Using PBEsol in GPAW, we will search for the biaxial strain in the (100) plane at which the volume per atom of SiGeSn (Imm2) comes to 25.543 Å³, allowing a deviation of 0.050 Å³. You cannot pick any value you like here. Runs are possible at -1.6, -0.8, 0, +0.8 and +1.6 %, and at no other settings.

The first calculation, at 0 %, gives 25.250 Å³. So far the value is too low. Since stretching a crystal usually gives it more volume, the next setting should lie on the side this points to, so we try +0.8 %. It gives 25.519 Å³. We are now within the tolerance, which ends the search after two runs.